On the biaxial strain in the (001) plane required for a given density of YSc2InN4 (Pmm2)

The question considered here is which biaxial strain in the (001) plane gives YSc2InN4 (Pmm2) a density of 5.718 g/cm³, to within 0.020 g/cm³. It is answered with rSCAN calculations carried out in VASP 6.6.1. The set of settings at which calculations were possible is limited to -2, -1, 0, +1 and +2 %.

The first calculation, at 0 %, gives 5.790 g/cm³.

Given that the present result is too high, and given that stretching a crystal usually lowers its density, the appropriate next setting is +1 %. It gives 5.707 g/cm³.

The target is thus reached within the tolerance, and the search ends here.